**Target formation energy among crystals of four elements**

One candidate at a time, PBEsol calculations in GPAW 26.7.0 give the formation energy of 12 crystals of four elements, until one reaches -2.722 eV/atom within 0.090 eV/atom.

Earlier calculations give the mean nearest-neighbour distance of each candidate, listed below.

```
candidate	mean nearest-neighbour distance (Å)
AlIn2PN2 (Cm)	2.080
AlGa2InSb4 (P222_1)	2.828
Al4Sb2AsP (I-4)	2.468
NbAlPb2O6 (Fm-3m)	2.101
NiAuPd2Ge2 (P-6m2)	2.538
TaPbNO2 (P4/mmm)	2.180
KLaSn2S6 (P4/mmm)	2.683
CaAl2SnO6 (R-3)	1.959
AlB3Sb3As (R3m)	2.246
MnFe2CoPt2 (P4/mmm)	2.551
BaRu2PbO6 (P4/nbm)	2.110
Cd4TeSeS2 (P3m1)	2.568
```

Earlier results for crystals of four elements show that those with a larger mean nearest-neighbour distance mostly have a higher formation energy, which guides the choice. The first candidate is NbAlPb2O6, with a formation energy of -2.209 eV/atom. The value is above the target. A candidate with a smaller mean nearest-neighbour distance, CaAl2SnO6 at 1.959 Å, gives -2.662 eV/atom. This lies within tolerance, so this crystal is the one sought.